Calculations with PBE (GPAW) were used to establish which biaxial strain in the (001) plane brings the minimum direct gap of MgGa2Se2S2 (C2) to 2.235 eV, with a tolerance of 0.006 eV. The geometries used here come from an earlier relaxation with PBEsol. Only the settings 0, +0.75, +1.5 and +2.25 % were accessible in the calculations.

Starting at 0 %, the calculation yields 2.346 eV. Here the opening run sat at a limit of the range and came out too high. The search therefore turns to the remaining side, where +0.75 % gives 2.332 eV. Still short of the target, the search continues further on at +1.5 %, where the result is 2.293 eV. From a straight line through the two most recent results, the target should be met at roughly +2.62 %. At +2.25 %, the nearest available setting, the result is 2.233 eV. With this value inside the tolerance, the search is complete.

All runs described above are listed below in the order in which they were made.

| strain (%) | minimum direct gap (eV) |
|---|---|
| 0 | 2.346 |
| 0.75 | 2.332 |
| 1.5 | 2.293 |
| 2.25 | 2.233 |